Selection from crystals that contain tin by band gap

One candidate at a time, the band gap of 14 crystals that contain tin is calculated with HSE06 in VASP 6.6.1 until one comes to 4.220 eV, within 0.200 eV. The structures used here come from an earlier relaxation with r2SCAN. The mean atomic mass of each candidate is already known and is listed below.

\begin{tabular}{lrr}
\hline
candidate & structure & mean atomic mass (u) \\
\hline
Si5Ge3Sn2 & Cm & 60 \\
GaSnBr5 & Immm & 84 \\
Rb2SnCl6 & Fm-3m & 56 \\
SnSiO4 & P321 & 35 \\
In2CdSnAs2P2 & Fmm2 & 84 \\
Sn6Te2SeS3 & C2/m & 95 \\
MgSnBi2 & R3m & 140 \\
GeSnS4 & I-4 & 53 \\
Si10GeSn & Cm & 39 \\
SiSn6O8 & F-43m & 58 \\
CuAgHgSnTe4 & I-4 & 125 \\
ZrHfSnSe6 & P3m1 & 96 \\
SrAlSnH & P3m1 & 59 \\
Hf3SnO8 & Amm2 & 65 \\
\hline
\end{tabular}

For crystals that contain tin, previous results link a higher mean atomic mass to a smaller band gap in most cases, which informs the next choice.

Run 1 is Si5Ge3Sn2. Its band gap is 0.622 eV. Since the value is below the target, a candidate with a lower mean atomic mass follows: Si10GeSn, at 39 u. Result: 0.761 eV. The value is below the target, so SnSiO4 comes next. Its mean atomic mass, 35 u, is lower, and its result is 4.165 eV. This is the crystal that was looked for, after three runs.